Question: at which strain along [010] under uniaxial stress does the density of ScHfGa2Mo2 (Amm2) reach 9.012 g/cm³, within 0.010 g/cm³? I answer it with PBEsol calculations in GPAW. My calculations are restricted to -3, -1.5, 0, +1.5 and +3 %, so the answer has to come from those runs.

Run 1, at 0 %, gives 8.961 g/cm³.

The value so far is too low. Since stretching a crystal usually lowers its density, I moved to -1.5 %, which gives 9.014 g/cm³.

That is inside the tolerance, and I need no further runs.

By interpolation between runs, I put the exact crossing of 9.012 g/cm³ at about -1.44 %.